The goal is to find, among 10 crystals of three elements, a crystal whose band gap is 5.21 eV to within 0.10 eV. The band gap was computed with PBE in GPAW with local orbitals, candidate by candidate. Before these calculations, the structures had been relaxed with PBEsol, which is another method.

Here are the candidates with their known mean atomic mass:

```
candidate  structure  mean atomic mass (u)
BiFeO3           R3m                    63
YIn5N6          P2/m                    62
ZnCd3Te4       P-43m                   114
MgZn2S3         Imm2                    42
HfPbO3          I4/m                    87
MgZnSe2         P3m1                    62
ZnGeTe3           Pm                   104
ZrSi3O8           C2                    25
MgZn5O6           Cm                    37
NaSbSe2         R-3m                    76
```

Earlier results for crystals of three elements show that a higher mean atomic mass mostly goes with a smaller band gap, so that's a useful guide for picking the next candidate.

MgZn2S3 comes first, at 2.53 eV.

That's below the target. Next is ZrSi3O8, whose mean atomic mass is lower at 25 u, and it gives 5.22 eV.

This one meets the target of 5.21 eV, so the search ends here after two runs.